# Screening crystals of space group Cm for a target band gap

One of 9 crystals of space group Cm is wanted whose band gap is 1.113 eV within 0.050 eV. The band gap comes from vdW-DF-C09 runs in SIESTA, one crystal per run.

The candidates and their known mean atomic mass:

| candidate | mean atomic mass (u) |
|---|---|
| CuAgSi4P6 | 39 |
| Cd4HgS5 | 81 |
| GaInBiAs | 117 |
| AlInO3 | 38 |
| W4Te5S3 | 122 |
| Mg4Zn2Te3S3 | 59 |
| ZrHf2Se3S3 | 87 |
| Hg2SeS | 128 |
| GaSb3Te2Se4 | 101 |

In earlier results for crystals of space group Cm, mean atomic masses and band gaps mostly move in opposite directions: a higher mean atomic mass, a smaller band gap. The selection follows this trend.

Starting with GaInBiAs, the band gap comes out at 0.000 eV. Below the target. Next is Mg4Zn2Te3S3, whose mean atomic mass is lower at 59 u, with a result of 1.214 eV. The result is above the target. We move to a higher mean atomic mass and take Cd4HgS5 (81 u), which gives 0.823 eV. The search stops here. To reach the target of 1.113 eV, the crystal should have a mean atomic mass between 59 u and 81 u. No untried candidate lies in this window. The nearest value came from Mg4Zn2Te3S3: 1.214 eV.